**Search among films that contain sulfur for a specified ionisation energy**

The question is which of 12 films that contain sulfur has an ionisation energy of 6.51 eV, within 0.06 eV. Candidates were calculated one after another with PBEsol using Quantum ESPRESSO. Earlier calculations have provided the band gap for each candidate. These values are given below.

<table>
<tr><th>candidate</th><th>crystal structure</th><th>film</th><th>band gap (eV)</th></tr>
<tr><td>ZnGaPS(11-20)</td><td>R3m</td><td>5.7 Å</td><td>1.135</td></tr>
<tr><td>MgHg2SeS2(11-20)</td><td>P3m1</td><td>8.4 Å</td><td>1.203</td></tr>
<tr><td>Mg2Cd2HgS5(11-20)</td><td>R3m</td><td>8.2 Å</td><td>1.753</td></tr>
<tr><td>SnS(010)</td><td>Pnma</td><td>6.0 Å</td><td>0.659</td></tr>
<tr><td>PdSeS(100)</td><td>Pca2_1</td><td>5.8 Å</td><td>0.723</td></tr>
<tr><td>Sc2BiSBrO3(101)</td><td>–</td><td>7 Å, S at the surface</td><td>2.898</td></tr>
<tr><td>MgZn2S3(11-20)</td><td>R3m</td><td>3.8 Å</td><td>3.248</td></tr>
<tr><td>MgZnHgS3(11-20)</td><td>P3m1</td><td>4.0 Å</td><td>2.756</td></tr>
<tr><td>Hg2TeS(11-20)</td><td>R3m</td><td>4.4 Å</td><td>1.248</td></tr>
<tr><td>LiYS2(11-20)</td><td>R-3m</td><td>7.7 Å</td><td>2.129</td></tr>
<tr><td>Pb6SeS5(010)</td><td>C2/m</td><td>12.6 Å</td><td>0.933</td></tr>
<tr><td>ZnHgSeS(11-20)</td><td>P3m1</td><td>10.1 Å</td><td>1.021</td></tr>
</table>

Among films that contain sulfur, a larger band gap has been found in earlier results to go mostly with a higher ionisation energy, and the choice of candidates was guided accordingly. The search was begun with Pb6SeS5(010), for which 4.51 eV was obtained. As the value fell short of the target, MgZn2S3(11-20), whose band gap is larger at 3.248 eV, was calculated next and gave 6.46 eV. With this, the sought crystal was found after two runs in total.